Using VASP 6.6.1 with PBEsol, we calculate the Debye temperature of 15 crystals of four elements one by one until one comes to 254.11 K, within 10.00 K.

Earlier calculations already provide the mean nearest-neighbour distance for every candidate, listed here.

| candidate | mean nearest-neighbour distance (Å) |
|---|---|
| Al3NiPtIr (P4mm) | 2.5487 |
| CaMg2BiN (P4/mmm) | 2.4359 |
| Ba2ZrTiO6 (P4mm) | 2.1387 |
| AlInSbAs (P3m1) | 2.5612 |
| CaGaSnH (P3m1) | 2.1416 |
| Mg4Ni3AgSb4 (P-43m) | 2.6275 |
| Mg2ZnCdS4 (Pm) | 2.3923 |
| Ca2ZrSnS6 (P2_1/c) | 2.5860 |
| Zn2AlAgS4 (I-42m) | 2.3064 |
| TiSiPb2O6 (Fm-3m) | 2.0142 |
| Y2SiGeO7 (Cm) | 1.7833 |
| Na2MgSeS (I2_12_12_1) | 2.6543 |
| Ti2AlCuO6 (R3) | 1.9000 |
| V4Co4Si3Ge (P-43m) | 2.3221 |
| HfZn4SnO8 (F-43m) | 2.0099 |

For crystals of four elements, earlier results link a larger mean nearest-neighbour distance to a lower Debye temperature in most cases. Candidates are picked with this in mind.

Starting with CaMg2BiN, we obtain 385.76 K. Since the value is above the target, we turn to Na2MgSeS, with a larger mean nearest-neighbour distance of 2.6543 Å. It returns 248.68 K. That meets the target of 254.11 K within the tolerance. The search ends here, after two runs.